**Tuning InN (wurtzite) to a chosen lattice parameter a by varying the share of N replaced by O**

The question here is at which share of N replaced by O the lattice parameter a of InN (wurtzite) reaches 3.589 Å, within 0.001 Å. We answer it with PBE calculations in VASP. Runs can be done at 0, 5.56, 12.5 and 25 %, but not at any setting in between or beyond.

We start at 12.5 % and get 3.595 Å. We are above the target, and with only one run we cannot say which way to go. Trying 0 % gives 3.583 Å. Drawing a straight line through the last two points puts the target near 6.2 %, so we run at 5.56 %, the closest setting available, and get 3.589 Å. This result is close enough, so no further runs are needed.